This search examines 13 crystals of space group P1 that contain phosphorus for a density of 4.6 g/cm³, with a tolerance of 0.1 g/cm³. Each candidate is calculated individually with r2SCAN, using the unnamed plane-wave code.

For all candidates, the mean atomic mass is available in advance, as shown below.

<table>
<tr><th>candidate</th><th>mean atomic mass (u)</th></tr>
<tr><td>GaIn5As2P4</td><td>76.46</td></tr>
<tr><td>AlIn5SbAs3PN</td><td>82.72</td></tr>
<tr><td>Cd2SiGeAsP3</td><td>61.67</td></tr>
<tr><td>Al5InSbAs3P2</td><td>54.85</td></tr>
<tr><td>Al2GaInSbP3</td><td>56.65</td></tr>
<tr><td>Nb4As3P</td><td>78.42</td></tr>
<tr><td>Al2Ga3InP6</td><td>46.98</td></tr>
<tr><td>Al3In3Sb2AsP3</td><td>69.73</td></tr>
<tr><td>AlIn5SbAs3P2</td><td>84.13</td></tr>
<tr><td>PtSn3P2</td><td>102.19</td></tr>
<tr><td>Ga4In2As3P3</td><td>68.85</td></tr>
<tr><td>AlGaIn4As4P2</td><td>76.47</td></tr>
<tr><td>PtSi3P2</td><td>56.88</td></tr>
</table>

Among crystals of space group P1 that contain phosphorus, a higher mean atomic mass has in earlier results mostly gone with a higher density, and the selection is guided accordingly.

Starting with Al5InSbAs3P2, one obtains a density of 3.8 g/cm³. The value is below the target. A higher mean atomic mass is therefore sought, and Cd2SiGeAsP3 (61.67 u) is calculated next, giving 4.6 g/cm³. This result matches the target within the tolerance, so the crystal is the one being looked for. The search required two runs.